At what strain along [110] under uniaxial stress does Cr4AlCuTe8 (F-43m) reach a uniaxial stress of -0.60 GPa, to within 0.10 GPa? Calculations with MACE-MPA-0 in MACE 0.3.16 can settle this. The choice is limited to -2.4, -1.2, +1.2 and +2.4 %, so any answer has to be one of those.

I started at +1.2 %, which gives 0.65 GPa. The value so far is too high. Since more stretching needs more tensile stress, the next setting to try is -2.4 %, and that gives -1.15 GPa. A linear estimate from the last two runs says about -1.3 %. So the next run is at -1.2 %, the nearest available, giving -0.60 GPa. That meets the target within the tolerance, and the search ends here.